### Adjusting strain along [1-100] under uniaxial stress to reach a target volume per atom in Li2TaNbO6 (R-3)

At which strain along [1-100] under uniaxial stress does Li2TaNbO6 (R-3) have a volume per atom of 11.057 Å³, to within 0.010 Å³? Calculations with SevenNet-0 in SevenNet 0.13.0 are used to answer this. Runs are possible only at the following settings: -2, -1, 0, +1 and +2 %.

At 0 %, the first result is 11.001 Å³.

So far the result is too low. It is known that stretching a crystal usually gives it more volume. Following this, the search moves to +2 % and obtains 11.117 Å³.

Using a straight line through the two latest results gives about +1.0 %, and the run at +1 %, the nearest setting, gives 11.059 Å³.

The search is complete after three runs, since the value meets the tolerance.

The table below lists every run described above, in the order in which it was made.

| strain (%) | volume per atom (Å³) |
|---|---|
| 0 | 11.001 |
| 2 | 11.117 |
| 1 | 11.059 |